Finding a suitable bulk modulus among crystals that contain oxygen

Which of 11 crystals that contain oxygen has a bulk modulus of 133 GPa, within 5 GPa? To answer this, we calculate the bulk modulus with SevenNet-l3i5 in SevenNet, one candidate at a time. We begin with what is already known. Earlier calculations provide the formation energy for every candidate, and these values are collected here.

| candidate | structure | formation energy (eV/atom) |
|---|---|---|
| Na2AlGaO4 | C2/m | −2.167 |
| K3SbO3 | I-43m | −1.547 |
| Sr2TiNbO6 | P4/mmm | −2.957 |
| LaYAl2O6 | Fm-3m | −3.244 |
| NbSbO5 | Cc | −1.905 |
| Ga2CdO4 | Cc | −1.556 |
| Ba4ZrTiSn2O12 | I4/mmm | −2.679 |
| Sr3Zr2SnO9 | P4/mmm | −2.858 |
| Cd2ClOF | Cmme | −1.364 |
| SiGeP2O | Cc | −0.590 |
| In2CO | P-6m2 | −0.190 |

Earlier results for crystals that contain oxygen show that those with a higher formation energy mostly have a lower bulk modulus, and this guides the choice of candidates.

The search starts with SiGeP2O, which gives 26 GPa. As the value falls short of the target, a crystal with a lower formation energy is chosen next. This is Na2AlGaO4, at −2.167 eV/atom, and the result is 130 GPa. With this result the search ends: this crystal is the one that was looked for.